**Target ionisation energy among films with (010) faces**

Target: ionisation energy of 4.5 eV (tolerance 0.1 eV). Candidates: 10 films with (010) faces. Method: PBE, the unnamed code, one candidate per run. Values of the band gap, known from earlier calculations, are:

| candidate | crystal structure | film | band gap (eV) |
|---|---|---|---|
| Al2Ga3SbAs4(010) | Imm2 | 4.1 Å | 1.14 |
| Cs6InAs3(010) | P2_1/m | 6.5 Å | 0.27 |
| NaCuO2(010) | C2/m | 6.9 Å | 0.44 |
| SnPbTe2(010) | C2/m | 4.6 Å | 0.85 |
| AlGa2P3(010) | – | 12 Å, P at the surface | 1.20 |
| Cd5Te4Se(010) | R3m | 4.6 Å | 1.92 |
| ScAl3Ga2N6(010) | C2/m | 13.4 Å | 0.44 |
| GeSnO4(010) | Cmmm | 10.0 Å | 0.85 |
| SiSn(010) | Amm2 | 6.4 Å, H-capped | 0.38 |
| LaInCu2O4(010) | C2/m | 9.1 Å | 1.20 |

Among films with (010) faces, a larger band gap has mostly gone with a higher ionisation energy in earlier results, and the search uses this.

Candidate 1: NaCuO2(010), result 4.1 eV.

Below target. A candidate with a larger band gap is taken: SnPbTe2(010), band gap = 0.85 eV, giving 4.5 eV.

Search complete: this crystal meets 4.5 eV.